In this part I wanted to find out at which biaxial strain in the (100) plane the density of NbCr2WN2 (P4/nmm) reaches 10.14 g/cm³, within 0.02 g/cm³. To answer this I ran calculations with MACE-MPA-0 in MACE 0.3.16. Only -1.5, -0.75, 0, +0.75 and +1.5 % could be used as settings in my runs.

I started at 0 % and got 10.30 g/cm³. The value so far was too high. Since stretching a crystal usually lowers its density, I moved to +1.5 %, which gave 10.14 g/cm³. The result is within the tolerance, which ended the search after two runs.